So, for Ag3PO4 (C2/c): which biaxial strain in the (010) plane brings its strain normal to the plane to -1.072 %, to within 0.300 %? We'll work it out with PET-OMat-S, using UPET 0.3.1. We can only run it at -2, -1, +1 and +2 %, so those are the settings to pick from.

First try: +2 %, which gives -2.568 %. So far the result is too low. The physics helps here: a crystal that is stretched in a plane usually gets thinner across it. Following that, we pick -1 %, which comes out at 1.244 %. A straight line through the last two runs hits the target at about +0.8 %. The nearest setting we can use is +1 %, which gives -1.248 %. This is close enough to -1.072 %, within the tolerance, so the search is done after three runs.